The question is which of 10 crystals of space group P3 that contain oxygen has a minimum direct gap of 5.556 eV, within 0.060 eV. The minimum direct gap is calculated with r2SCAN in VASP, one candidate at a time.

The volume per atom of each candidate is known from earlier calculations and is listed in the following table.

```json
[
  {"candidate": "Ba2SrSi6N2O12", "volume per atom (Å³)": 13.45},
  {"candidate": "HfSi2PbO8", "volume per atom (Å³)": 20.89},
  {"candidate": "HfTiSi2O8", "volume per atom (Å³)": 21.19},
  {"candidate": "TiSi2GeO8", "volume per atom (Å³)": 17.70},
  {"candidate": "Ti2GeSnO8", "volume per atom (Å³)": 22.75},
  {"candidate": "HfSi2CO8", "volume per atom (Å³)": 14.93},
  {"candidate": "HfSi2GeO8", "volume per atom (Å³)": 18.61},
  {"candidate": "Si3SnO8", "volume per atom (Å³)": 17.48},
  {"candidate": "ZrSi3O8", "volume per atom (Å³)": 18.39},
  {"candidate": "ZrSi2GeO8", "volume per atom (Å³)": 18.69}
]
```

In earlier results for crystals of space group P3 that contain oxygen, the minimum direct gap mostly falls as the volume per atom rises, and this relation guided which candidate came next.

Starting with HfSi2GeO8, the calculation gives a minimum direct gap of 5.260 eV. The result lies below the target, and the search moves to a smaller volume per atom. For TiSi2GeO8 (17.70 Å³) the calculation yields 4.959 eV. The value for TiSi2GeO8 departs from the expected trend, and the volume per atom is therefore not all that counts. Since the value falls short of the target, the next candidate is HfSi2CO8, whose volume per atom is smaller at 14.93 Å³. Its result is 5.425 eV. From the last two results, a linear estimate points to a volume per atom of about 14.15 Å³. Among the crystals not yet calculated, Ba2SrSi6N2O12 lies nearest, at 13.45 Å³, and gives 5.584 eV. Its result meets the target of 5.556 eV within the tolerance, which identifies it as the crystal sought.